At which biaxial strain in the (001) plane does the mean nearest-neighbour distance of NiPdGe2 (P2_1/m) come to 2.394 Å, to within 0.001 Å? This is answered here by PBEsol calculations using VASP. Calculations are available only at the settings 0, +1, +2 and +3 %.

Starting at 0 %, the calculation yields 2.388 Å. The current value being too low, the next setting is taken on the side indicated by the fact that stretching a crystal usually moves its atoms apart. At +2 %, 2.400 Å is found.

A linear estimate from the last two results places the target near +1.0 %. The closest setting available is +1 %, which yields 2.394 Å. The result agrees with the target, 2.394 Å, to within the tolerance. The search is therefore stopped.